Which of 11 crystals of space group C2/m has an effective electron mass of 0.221 mₑ, within 0.020 mₑ? The effective electron mass is calculated with LDA in CP2K, one candidate at a time. The structures used here had been relaxed beforehand with a different method, PBEsol. For every candidate, earlier calculations provide the band gap, listed below.

```
candidate  band gap (eV)
Sc2GaN3            0.609
YSc2Al2N5          0.520
KSc2AgO4           2.271
ScAlCu2O4          1.966
SnSiO4             2.534
Sc4AlInN6          0.842
PbGeO3             1.049
YSc3Al2N6          0.350
ScAlO3             4.057
Y5InN6             0.502
Sc2InN3            0.900
```

In earlier results for crystals of space group C2/m, a larger effective electron mass mostly came with a larger band gap, so the band gap serves as a guide.

We start with KSc2AgO4. Its effective electron mass comes out at 0.544 mₑ. Above target. Next is PbGeO3, chosen for its smaller band gap (1.049 eV), and it gives 0.614 mₑ. The result for PbGeO3 moved away from the target, against the rule of thumb, so band gap is not all that counts. The search goes on. Since the value is too high, we try YSc3Al2N6, which has a smaller band gap (0.350 eV). It gives 0.208 mₑ. This is the crystal we were looking for, found after three runs.